**A target ionisation energy among sheets that contain zirconium**

We want a crystal with an ionisation energy of 6.497 eV, to within 0.040 eV, from a list of 14 sheets that contain zirconium. The calculations, with r2SCAN+D3(BJ) in VASP 6.6.1, go one candidate at a time. Here is the band gap for each candidate, as found in earlier calculations.

```
candidate           form  band gap (eV)
ZrHf2TiS8       2 layers          0.950
Zr3Hf2S10   single layer          1.544
ZrBrN           2 layers          2.237
ZrHf2TiSe8      2 layers          0.466
ZrHf3Se8    single layer          0.915
Zr2Se3S     single layer          0.895
ZrHf2Se2S4  single layer          1.240
ZrNCl           2 layers          2.133
ZrHf2Se5S   single layer          0.990
Zr2TiSe6        2 layers          0.332
ZrHfSe4         2 layers          0.803
ZrSn3Se8    single layer          0.548
Zr2Hf3SeS9      2 layers          1.314
ZrHf2Se6        2 layers          0.827
```

Previous results for sheets that contain zirconium point to a pattern. Those with a larger band gap tend to have a higher ionisation energy, and this pattern steers the search.

The calculation for ZrSn3Se8, the first candidate, gives 6.357 eV. To bring the value up toward the target, we take ZrHfSe4, with a larger band gap of 0.803 eV. Its result is 5.915 eV. The rule of thumb does not hold for ZrHfSe4, whose result moved away from the target. Other things besides the band gap matter, so the search continues. Since the value falls short, the search moves to Zr3Hf2S10, whose band gap of 1.544 eV is larger. It gives 6.755 eV. Following a straight line through the latest pair of results gives a band gap of about 1.316 eV. At 1.314 eV, Zr2Hf3SeS9 is the closest candidate left, and it gives 6.516 eV. That result lies within the tolerance, which makes this crystal the one being sought. The search ends after four runs.